Among 10 films with (10-10) faces that contain silver, we look for one with a density of states near the Fermi level of 0.37 states/eV per atom ± 0.04 states/eV per atom. Candidates are calculated one by one with r2SCAN in the unnamed code.

Each candidate's mean nearest-neighbour distance, as found in earlier calculations, is given in the table.

```
candidate,crystal structure,film,mean nearest-neighbour distance (Å)
NaCr2Ag3O4(10-10),–,"10 Å, Na at the surface",2.04
YMgAg(10-10),P-62m,13.1 Å,2.91
Ti4GaAg(10-10),–,"8 Å, Ag at the surface",2.58
Cr2CuAg3O4(10-10),–,"10 Å, Cu at the surface",2.01
ScAgGe(10-10),P-62m,3.9 Å,2.66
Ag2Pd7(10-10),P-31m,8.3 Å,2.70
Cr2Ag3AuO4(10-10),–,"10 Å, Au at the surface",2.04
Zn2Ag(10-10),P6_3/mmc,8.8 Å,2.57
CrAg2O2(10-10),P-3m1,10.1 Å,2.04
AgPtBi2(10-10),P-3m1,11.5 Å,2.80
```

Since earlier results for films with (10-10) faces that contain silver mostly pair a larger mean nearest-neighbour distance with a higher density of states near the Fermi level, the search is guided by the mean nearest-neighbour distance.

The search starts with Ag2Pd7(10-10), which gives 1.44 states/eV per atom.

To lower the result, the next crystal has a smaller mean nearest-neighbour distance: Cr2CuAg3O4(10-10), 2.01 Å, giving 0.24 states/eV per atom.

To raise the result, the next crystal has a larger mean nearest-neighbour distance: NaCr2Ag3O4(10-10), 2.04 Å, giving 0.28 states/eV per atom.

Since the value is too low, the next candidate has a larger mean nearest-neighbour distance: Zn2Ag(10-10), with 2.57 Å. Result: 0.36 states/eV per atom.

This matches the target of 0.37 states/eV per atom, so this crystal is the one sought. The search ends after four runs.